## Finding the pressure that gives GeSe (rock salt) a chosen mean nearest-neighbour distance

The aim is to find the pressure that gives GeSe (rock salt) a mean nearest-neighbour distance of 2.7901 Å, to within 0.0020 Å. Runs with MACE-MPA-0 in MACE 0.3.16 settle the question. Runs are available only at the following settings: 0, 1, 2 and 3 GPa.

A first run at 0 GPa yields 2.8310 Å. At this point the value is too high. We know that pressure usually brings the atoms closer together. Following that, the next choice is 1 GPa, and the result is 2.8163 Å.

The last two runs, joined by a straight line, give an estimate of about 2.8 GPa. The next run therefore goes to 3 GPa, the nearest available setting, giving 2.7890 Å. That is within the tolerance of the target, so the search ends after three runs in total.